A target minimum direct gap among crystals that contain phosphorus

A minimum direct gap of 0.738 eV, within 0.080 eV, is the target for a search among 11 crystals that contain phosphorus. Each candidate is calculated in turn with HSE06 in the unnamed code. Before these calculations, the structures were relaxed with LDA.

For every candidate, the mean atomic mass is available in advance, as listed here.

| candidate | mean atomic mass (u) |
|---|---|
| Al2InBP4 (R3m) | 38 |
| Al2InP3 (P3m1) | 44 |
| Ga2In3As2P3 (Imm2) | 73 |
| In4SbP3 (P-43m) | 84 |
| GaIn3SbP3 (R3m) | 79 |
| Al2GaP3 (P3m1) | 36 |
| AlGa4In3P8 (R3m) | 56 |
| In2AsP (P3m1) | 84 |
| Ga2AsP (P3m1) | 61 |
| AlGa3SbP3 (Pmm2) | 56 |
| CeRu4P12 (Im-3) | 54 |

For crystals that contain phosphorus, earlier results indicate that the minimum direct gap is mostly smaller where the mean atomic mass is higher. Candidates are chosen accordingly.

The minimum direct gap of GaIn3SbP3, taken first, comes out as 0.861 eV.

As the last value lies above the target, In4SbP3, with a higher mean atomic mass of 84 u, follows. It yields 0.778 eV.

This result is close enough to 0.738 eV, and the crystal is taken as the one sought. In total, two runs were made.